### Screening crystals that contain lutetium for a target formation energy

Which of 12 crystals that contain lutetium has a formation energy of -1.01 eV/atom, to within 0.10 eV/atom? I answer it with r2SCAN in VASP, one candidate after another.

For each candidate, the mean atomic mass is already known. The table gives it.

```
candidate              mean atomic mass (u)
Lu3Y3Ta2O14 (C2)                      62.61
Lu5Sc3Te (P-62m)                     126.37
LaLuRh6B4 (P6/mmm)                    81.22
Lu2VAsS8 (I-4m2)                      61.02
LuSc3N4 (P-43m)                       45.73
Lu3ZrTe4 (Pm-3m)                     140.82
LuNi5 (P6/mmm)                        78.07
LuScO3 (R3)                           53.58
LuNiSb (half-Heusler)                118.47
LuYZrTa (Pmm2)                       134.01
LuTlSe2 (R-3m)                       134.32
LuTaO4 (P2/c)                         69.99
```

I let earlier results for crystals that contain lutetium guide the choice. In those, the formation energy is mostly higher where the mean atomic mass is higher.

I start with Lu5Sc3Te, which gives -0.31 eV/atom. Since the result lies above the target, I pick LuNiSb, whose mean atomic mass is lower at 118.47 u. It gives -0.96 eV/atom. It falls within the tolerance, so this crystal is the one, found after two runs.